Using Quantum ESPRESSO with PBEsol, we search for the biaxial strain in its plane at which ZrTiSn2S8 (single layer) reaches an ionisation energy of 6.748 eV, within 0.008 eV. Calculations are available only at the following settings: 0, +0.75, +1.5 and +3 %.

The first run, at 0 %, gives 6.575 eV. Since the first run already sat at one end of the range of settings and its value was too low, the remaining candidates all lie on one side of it. Of these, +1.5 % comes next, and it gives 6.673 eV. A straight line through the last two runs reaches the target at about +2.65 %. The nearest available setting is +3 %, which gives 6.743 eV. That is close enough to 6.748 eV, and the search stops after three runs.